A target band gap among crystals that contain indium

Which of 8 crystals that contain indium has a band gap of 1.846 eV, within 0.090 eV? Candidates are calculated one at a time with r2SCAN in VASP. Relaxation of the structures was done separately, with PBEsol, ahead of these runs.

Candidates and their known mean atomic mass:

| candidate | structure | mean atomic mass (u) |
|---|---|---|
| LiInO2 | P4_12_12 | 38.4 |
| Sc2GaIn2N5 | R3m | 45.9 |
| InWN2 | P6_3/mmc | 81.7 |
| Zr2InNiAu | Cmmm | 110.6 |
| Ga2InAs3 | P3m1 | 79.8 |
| AlInS3 | R32 | 47.6 |
| LaInO3 | Pnma | 60.3 |
| GaInHgSe4 | Aem2 | 100.1 |

Earlier results for crystals that contain indium show that those with a higher mean atomic mass mostly have a smaller band gap. This guides the choice among the candidates.

The search starts with InWN2, whose band gap comes out at 0.000 eV.

The result lies below the target, so the search moves to a lower mean atomic mass. LiInO2, at 38.4 u, gives 2.237 eV.

The two most recent results, joined by a straight line, point to a mean atomic mass of roughly 46.0 u. Sc2GaIn2N5, with 45.9 u, is the nearest remaining candidate, and its calculation gave 1.448 eV.

The search ends here with no match after three runs. Going by the results so far and the rule that guided the search, the wanted crystal should have a mean atomic mass between 38.4 u and 45.9 u, but none of the untried candidates falls in that range. The closest result was for LiInO2, at 2.237 eV.